### Target density of Ta (bcc): scan over share of Ta replaced by Au

The question was at which share of Ta replaced by Au the density of Ta (bcc) would come to 17.802 g/cm³, with a tolerance of 0.100 g/cm³. Calculations with PET-OMAD-S in UPET were used to answer it. The available settings were 0, 25, 50, 75 and 100 %, and no runs were made at other values.

A first run was made at 75 %. It gave 19.010 g/cm³. The value was above the target. Since a single run gave no direction, we tried 50 % next, which gave 18.105 g/cm³. The change was in the right direction but too small, so we went on to 0 % and obtained 17.010 g/cm³. The last two runs, joined by a straight line, pointed to about 36 %. The next run was therefore made at 25 %, the nearest available setting, and gave 17.754 g/cm³. That result was close enough to 17.802 g/cm³, so the search stopped after four runs.